The aim is to find the strain along [010] under uniaxial stress that brings the minimum direct gap of MgSiO3 (Cmcm) to 9.05 eV, within 0.02 eV. We answer this with DD-r2SCANH in the unnamed code. Before computing these values, we optimize the structures with r2SCAN. The available settings are limited to -1, 0, +1 and +2 %.

At 0 %, the first calculation yields 9.00 eV.

Since one run alone does not reveal the direction and the value is too low, we try −1 % next and obtain 9.09 eV. The target of 9.05 eV falls between the results of the adjacent settings −1 % and 0 %. Both miss the tolerance, so the search finds no suitable setting. The best of the two is −1 %, which gives 9.09 eV, and a straight line between the results meets the target at about −0.6 %.